Formation energy among crystals of 5 elements

We calculate the formation energy of 11 crystals of 5 elements one after the other with PBEsol in CP2K, until a value lies within 0.0500 eV/atom of -0.5167 eV/atom. The candidates and their volumes per atom, as obtained in earlier calculations, are as follows.

| candidate | structure | volume per atom (Å³) |
|---|---|---|
| CsPTeH2O3 | Cm | 19.270 |
| TiSiGe2N4O2 | P1 | 14.168 |
| Cs2AsPH4O8 | Pm | 15.306 |
| Cd2SiGeAsP3 | P1 | 22.656 |
| Al3InSbAsP2 | Pmm2 | 24.785 |
| Al2In2SbAsP2 | Pmm2 | 25.977 |
| CsSnIBrCl | Pmm2 | 41.690 |
| CdCuAgSiS4 | I-4 | 20.245 |
| KPTeH2O3 | Cm | 16.409 |
| Al8In2SbAs4P5 | Cm | 23.555 |
| NaLaZrHfO6 | I-4 | 13.225 |

Within crystals of 5 elements, earlier results link a larger volume per atom to a higher formation energy in most cases. Candidates are chosen with this in mind.

The first candidate is Cs2AsPH4O8, with a formation energy of -1.6197 eV/atom.

The result falls short of the target. Moving to a larger volume per atom, we take Al3InSbAsP2 (24.785 Å³), which gives -0.3296 eV/atom.

Linear estimate from the last two results: a volume per atom of about 23.410 Å³. Nearest remaining candidate: Al8In2SbAs4P5 (23.555 Å³). Result: -0.3898 eV/atom.

To bring the value down, CdCuAgSiS4 is chosen for its smaller volume per atom of 20.245 Å³. It yields -0.5188 eV/atom.

With this result the crystal in question is found, after four runs.